Selecting among crystals of space group P-4m2 a crystal with a prescribed band gap

Using revPBE+D3(BJ) in Quantum ESPRESSO 7.5, the band gap is calculated for one candidate after another, in order to find which of 8 crystals of space group P-4m2 reaches 0.433 eV within 0.040 eV. The geometries used here come from a relaxation carried out beforehand with PBE. The following table gives the mean atomic mass of all candidates, as known beforehand.

```
candidate	mean atomic mass (u)
GaAlN2	31.18
InAlSb2	96.33
GaInP2	61.62
GaBP2	35.62
Cu2Ag3Au3	130.20
GaAlAs2	61.64
In2PN	68.66
GaAlSb2	85.06
```

The choice is guided by earlier results for crystals of space group P-4m2: where the mean atomic mass is higher, the band gap mostly takes a smaller value.

1. The first crystal calculated is GaAlN2, with a result of 2.736 eV.
2. To lower the result, the search moves to a higher mean atomic mass: Cu2Ag3Au3, with 130.20 u, gives 0.000 eV.
3. The result lies below the target. The next choice is therefore InAlSb2, whose mean atomic mass of 96.33 u is lower. Its result is 0.305 eV.
4. A straight line through the last two results puts the target at a mean atomic mass of about 82.12 u. Of the crystals left, GaAlSb2 comes nearest, with 85.06 u. It gives 0.429 eV.

This crystal is therefore the one sought, and the search ends.